Finding a crystal with a target surface energy among films with (0001) faces

This search runs through 10 films with (0001) faces, one PBE calculation in VASP 6.6.1 at a time, until a surface energy of 0.257 J/m², within 0.060 J/m², turns up.

The table below shows the mean nearest-neighbour distance of every candidate, taken from earlier calculations.

\begin{tabular}{lrrr}
\hline
candidate & crystal structure & film & mean nearest-neighbour distance (Å) \\
\hline
In(0001) & R-3m & 14.2 Å & 3.35 \\
Mg3Cd(0001) & P6\_3/mmc & 7.7 Å & 3.14 \\
Al(0001) & hcp & 9.4 Å & 2.86 \\
NiRe3(0001) & P6\_3/mmc & 8.7 Å & 2.59 \\
Al3Ni2(0001) & P-3m1 & 19.6 Å & 2.44 \\
Hf3Sb(0001) & P6\_3/mmc & 5.2 Å & 3.00 \\
LiZn3(0001) & P6\_3/mmc & 8.7 Å & 2.73 \\
Cu3Sn(0001) & P6\_3/mmc & 8.6 Å & 2.64 \\
Al3Cu2(0001) & P-3m1 & 5.1 Å & 2.51 \\
NbSi2(0001) & P6\_222 & 4.4 Å & 2.59 \\
\hline
\end{tabular}

Among films with (0001) faces, a larger mean nearest-neighbour distance mostly goes with a lower surface energy, according to earlier results. The search uses this to pick its next candidate.

We begin with Cu3Sn(0001), which gives 0.873 J/m². Since the value lies above the target, we choose Hf3Sb(0001) for its larger mean nearest-neighbour distance, 3.00 Å. Its result is 1.190 J/m². Against expectation, Hf3Sb(0001) takes the result further from the target. The mean nearest-neighbour distance clearly does not settle everything, and the search goes on. Since the value lies above the target, we choose In(0001) for its larger mean nearest-neighbour distance, 3.35 Å. Its result is 0.290 J/m². With that, the search finds its crystal and ends.